# Finding the share of Sn replaced by Ga that gives GeSn3 (P2/m) the wanted density of states near the Fermi level

Using PBEsol in GPAW, I search for the share of Sn replaced by Ga at which the density of states near the Fermi level of GeSn3 (P2/m) equals 0.113 states/eV per atom, within 0.008 states/eV per atom. For the structures themselves I relied on a prior relaxation with LDA. I can only run the calculation at the following settings: 0, 4.17, 8.33 and 16.67 %.

The first run, at 4.17 %, gives 0.146 states/eV per atom. That is too high, and a single run does not tell me which way to go, so I make a second run at 0 %. It gives 0.111 states/eV per atom. This is within the tolerance, so the search ends here.